Target minimum direct gap for LaFe2BiO6 (R3): search over biaxial strain in the (11-20) plane

For LaFe2BiO6 (R3), the biaxial strain in the (11-20) plane giving a minimum direct gap of 0.74 eV within 0.02 eV is located by calculations with PBE in VASP 6.6.1. Calculations are available only at the following settings: -4.5, -3, -1.5 and 0 %.

At 0 %, the first run yields 0.87 eV. The first run used the extreme setting at one end of the available range, and its value was already too high. Only settings on one side of it could therefore bring the value down, and the next run used −1.5 %, which gave 0.75 eV. The result agrees with the target of 0.74 eV within the tolerance, so no further runs were made.